We look for a crystal among 8 crystals of space group I-4 with a band gap of 2.82 eV, to within 0.08 eV. Each candidate is calculated separately, using r2SCAN+D3(BJ) in VASP. Before these calculations, the structures had been relaxed with PBEsol.

The following table gives the known mean atomic mass of each candidate.

```
candidate   mean atomic mass (u)
AlGa4As5                      68
MgAg2SiTe4                    97
MgAg2GeTe4                   103
NaLiGa2S4                     37
GaCdSbS4                      62
GaCdBiS4                      74
AlGa4Sb5                      91
SiGe5N8                       36
```

Earlier results for crystals of space group I-4 show that those with a higher mean atomic mass mostly have a smaller band gap. This guides which candidate to try next.

First up is MgAg2SiTe4, with a result of 1.27 eV. That is too low, so the next candidate has a lower mean atomic mass: GaCdSbS4, with 62 u. It gives 0.94 eV. With GaCdSbS4, the value moved away from the target instead of toward it. The mean atomic mass alone does not decide the outcome, and we continue. Since the value is too low, we pick SiGe5N8, whose mean atomic mass is lower at 36 u. The calculation gives 2.83 eV. This crystal therefore meets the target of 2.82 eV, and the search is complete after three runs.